I look among 13 crystals that contain arsenic for one with a volume per atom of 33.519 Å³, within 0.600 Å³. Each candidate is calculated separately with PBE+D3(BJ) in VASP.

The mean atomic mass is known for all candidates. The table below shows it.

```
candidate           mean atomic mass (u)
ScAsTeSe2 (R3m)                       81
VAsH (P3m1)                           42
SbAsTe2Se (P2_1/m)                   106
SrPbAsI (Pmm2)                       124
W4As3Te2I3 (Pm)                      133
Sb3AsTe3Se3 (R3m)                    106
GaInSbAs (P3m1)                       95
BiSbAs2I2 (P-6m2)                    122
RuWAs2Cl2 (P-6m2)                     84
TaMoAs2Cl2 (Cm)                       83
BiAsTe2 (P3m1)                       135
AsP (R3m)                             53
ZnFeAsCl (Cm)                         58
```

For crystals that contain arsenic, a higher mean atomic mass has mostly gone with a larger volume per atom in earlier results, and this guides my choice.

Starting with SbAsTe2Se, I find 27.658 Å³. Too low. The next candidate should have a higher mean atomic mass, so I pick SrPbAsI (124 u), which gives 45.312 Å³. The result is above the target. I therefore choose BiSbAs2I2, with a lower mean atomic mass of 122 u, and get 33.595 Å³. It matches the target of 33.519 Å³ within the tolerance, so this is the crystal I was looking for.